The question is which of 14 crystals that contain niobium reaches a longitudinal speed of sound of 8.152 km/s, within 0.100 km/s. I compute the candidates one by one with MACE-MPA-0 in MACE 0.3.16.

From earlier calculations, I already have the volume per atom for every candidate:

```
candidate   structure  volume per atom (Å³)
LaYNb2O8           P2                 13.44
LiNbAgBiO6         R3                 12.84
Nb6SiAs          Pm-3                 17.01
Nb3Mo3C4         P4mm                 12.38
NbAs           I4_1md                 17.46
Ti2NbCN2         Imm2                 10.06
LaNbS4           C2/c                 23.79
KNaTaNbO6          R3                 14.71
TaNbW            Amm2                 17.50
Rb2TaNbO6      P4/mmm                 13.65
Zr6NbGeO16         C2                 11.47
LuNbO4         Pmc2_1                 12.22
TiNbN2          Fd-3m                 10.19
NbAlMo           P3m1                 16.30
```

For crystals that contain niobium, a larger volume per atom has mostly gone with a lower longitudinal speed of sound in earlier results, and this guided my choice.

I start with NbAlMo, whose longitudinal speed of sound comes out at 6.001 km/s. That is too low, so I take a crystal with a smaller volume per atom next: TiNbN2, with 10.19 Å³. It gives 8.174 km/s. It matches the target of 8.152 km/s, so the search ends with this crystal.